At which strain along [100] under uniaxial stress does ZrHfNbN3 (Imm2) attain a volume per atom of 11.478 Å³, within 0.010 Å³? The question was addressed by a series of PBE calculations in CP2K 2026.2. Calculations are available only at -2, -1, 0, +1 and +2 %.

An initial calculation at 0 % resulted in 11.577 Å³. Because stretching a crystal usually gives it more volume, a result that is too high indicates on which side the next setting lies. −2 % was therefore run, giving 11.474 Å³. This lies within the tolerance, and the search was completed. An exact value of 11.478 Å³ would be expected at approximately −1.92 %, by interpolation between the runs.